In this exercise we ask at which biaxial strain in the (11-20) plane the band gap of GaInO3 (R3c) reaches 1.73 eV, within 0.01 eV. We answer it with PBEsol calculations in VASP 6.6.1. Only the settings -1.6, -0.8, 0, +0.8 and +1.6 % are open to us, so we work with these.

Our first try is at 0 %, and it comes out at 1.67 eV. That is too low. From one run we cannot tell which way to go, so we try +0.8 % next. It gives 1.60 eV.

A straight line through the last two runs reaches the target at about −0.69 %. The nearest available setting is −0.8 %, and it gives 1.73 eV. So −0.8 % is our answer, with 1.73 eV. We reached it in three runs.